Calculations with PBE, carried out in CP2K, are used to find the pressure that brings the maximum zone-centre phonon frequency without LO shift of InAlSb2 (R3m) to 309.70 cm⁻¹, within 0.70 cm⁻¹. Of all possible settings, only 0, 0.5, 1, 1.5 and 2 GPa are covered by calculations.

The first run, at 0 GPa, gives 299.10 cm⁻¹. Too low a value at the very first setting, which lies at one end of the range, leaves settings on one side only. Of these, 0.5 GPa is tried next and gives 302.71 cm⁻¹.

On a straight line through the previous two results the target falls at about 1.47 GPa. Running at 1.5 GPa, the nearest setting, gives 309.47 cm⁻¹. With that, the result lies within the tolerance, and the search stops after three runs.

In the table that follows, each run is given in the order it was carried out.

```
pressure (GPa)  max. phonon at Γ, no LO shift (cm⁻¹)
0                                             299.10
0.5                                           302.71
1.5                                           309.47
```